The aim is to identify the pressure for which the lattice parameter a of Mn6NiIrN2 (P4/mmm) equals 3.683 Å to within 0.002 Å. This is addressed by calculations with VASP at the PBEsol level. Runs are possible at 0, 2.5, 5 and 10 GPa only, and no other settings were considered.

At 0 GPa, a value of 3.693 Å is obtained.

The last value was found to be too high. This points to the side of 2.5 GPa, because pressure usually shortens the lattice parameters, and a value of 3.684 Å was obtained with that setting. This is within the tolerance of the target, 3.683 Å, and the search was ended after two runs.